# Setting the minimum direct gap of MgO (rock salt) through the choice of strain along [110] under uniaxial stress

For MgO (rock salt), the strain along [110] under uniaxial stress giving a minimum direct gap of 4.38 eV within 0.02 eV is located with PBE calculations in VASP. Calculations are available only at -1.5, -0.75, 0, +0.75 and +1.5 %.

The first run, at 0 %, gives 4.49 eV. This is too high, and one run does not show which way to go, so a second run is made at −0.75 %. It gives 4.51 eV. Reversing direction, the run at +1.5 % gives 4.33 eV, as the last step had moved away from the target. From a straight line through the last two results, the target lies at about +0.88 %. We run at +0.75 %, the nearest setting available, and obtain 4.41 eV. The search ends without a match: +0.75 % and +1.5 % are adjacent settings whose results bracket 4.38 eV, but both lie outside the tolerance. +0.75 % comes closest, at 4.41 eV, and a straight line between the two results meets the target near +1.03 %.